## Uniaxial strain along x as a handle on the pressure of TlBiS2 (R-3m)

Let's find, for TlBiS2 (R-3m), the uniaxial strain along x at which the pressure is 1.24 GPa, allowing 0.07 GPa either way. The calculations are done with PBEsol in the unnamed code. Our options for the calculation are -3, -2.4, -1.8, -1.2 and −0.6 %. Any answer has to be one of these.

First we try −1.2 %, which gives 0.61 GPa.

We are too low at this point. The physics helps here: stretching a crystal lowers the pressure in it. So we move to −1.8 %, and that gives 0.94 GPa.

Drawing a straight line through these two points, the target falls at roughly −2.35 %. We go to −2.4 %, the closest setting we can use, and get 1.27 GPa.

That is within the tolerance, so we stop.